**Search over biaxial strain in the (010) plane for a set volume per atom in TiTa (Cmmm)**

The target is a volume per atom of 17.96 Å³ for TiTa (Cmmm), with a tolerance of 0.02 Å³. The setting varied is biaxial strain in the (010) plane. Each run is an EAM calculation in LAMMPS. The settings that can be computed are -1, -0.5, 0, +0.5 and +1 %.

The search starts at -1 %. The result there is 17.65 Å³.

The value so far is too low. It is known that stretching a crystal usually gives it more volume. The next setting is therefore 0 %. It gives 17.87 Å³.

The next setting comes from a straight line through the last two runs, which gives about +0.41 %. The nearest available choice is +0.5 %. The run there gives 17.97 Å³.

That is within the allowed distance from 17.96 Å³. The search is complete.